Using PBEsol in Quantum ESPRESSO, candidates from 10 crystals of space group Imma are calculated one after another until one has a volume per atom of 35.0 Å³, within 0.6 Å³.

The candidates and their known mean atomic masses:

| candidate | mean atomic mass (u) |
|---|---|
| YAlO3 | 32.8 |
| ScAlO3 | 24.0 |
| MgAlGaO4 | 26.4 |
| KPbBi | 151.8 |
| LaAlO3 | 42.8 |
| TiVRe | 95.0 |
| MgAlInO4 | 32.9 |
| MgZnGeO4 | 32.3 |
| Si2Sn | 58.3 |
| TiCrN2 | 32.0 |

Guide for crystals of space group Imma, from earlier results: a higher mean atomic mass mostly comes with a larger volume per atom.

For MgAlGaO4, the first candidate, the result is 10.0 Å³.

Too low. Next comes TiVRe, with a higher mean atomic mass of 95.0 u, giving 15.1 Å³.

To bring the value up, KPbBi follows, whose mean atomic mass of 151.8 u is higher. Result: 34.9 Å³.

With this result the search is complete: this crystal meets 35.0 Å³.